# Finding the thickness of a hydrogen-capped film with (10-10) faces that gives SiC (wurtzite) a target ionisation energy

At which thickness of a hydrogen-capped film with (10-10) faces does the ionisation energy of SiC (wurtzite) reach 5.217 eV, within 0.006 eV? Calculations with LDA in VASP answer this. Calculations are available only at the following settings: 5.3, 8, 10.6 and 13.3 Å.

The search begins at 8 Å, with a result of 5.138 eV. This is too low, and one run does not show which way to go. A second run at 10.6 Å gives 5.107 eV. Reversing direction, the run at 5.3 Å gives 5.218 eV. With this value inside the tolerance, no further runs are needed.